The task is to find which of 8 crystals of three elements has a minimum direct gap of 1.30 eV, within 0.06 eV. We calculate the minimum direct gap for one candidate at a time with optPBE-vdW in VASP.

From earlier calculations we already know the mean nearest-neighbour distance of every candidate. The values are collected here:

| candidate | mean nearest-neighbour distance (Å) |
|---|---|
| ZnGeO3 (R-3) | 1.93 |
| BaTiO3 (Amm2) | 2.08 |
| Zr3SeS5 (R3) | 2.60 |
| Al5InP6 (C222) | 2.40 |
| SrSiO3 (cubic perovskite) | 2.00 |
| MgZnTe2 (P3m1) | 2.73 |
| HfCdO3 (I4/mcm) | 2.15 |
| BaSiO3 (cubic perovskite) | 2.07 |

Within crystals of three elements, earlier results link the two properties. Crystals with a larger mean nearest-neighbour distance mostly have a smaller minimum direct gap, and we pick the next candidate with this in mind.

We start with Al5InP6, which gives 1.82 eV. That is too high, so we move to a crystal with a larger mean nearest-neighbour distance: Zr3SeS5, at 2.60 Å. It gives 1.31 eV. That matches the target within the tolerance, and the search ends with this crystal.